Calculations with PBEsol in VASP are used to determine the biaxial strain in the (0001) plane at which the mean nearest-neighbour distance of Al3AsPN (P3m1) equals 2.1496 Å, within a tolerance of 0.0009 Å. The setup permits calculations at -2.4, -1.6, -0.8 and 0 %, and no other values can be chosen.

A first calculation is made at -1.6 %. The result is 2.1370 Å. The value obtained so far is too low. Since stretching a crystal usually moves its atoms apart, the next run uses -0.8 %, which gives 2.1433 Å. A straight line through the last two runs reaches the target at about 0.00 %. The nearest available setting is 0 %, which gives 2.1494 Å. With this value the target of 2.1496 Å is met within the tolerance, and the search is finished.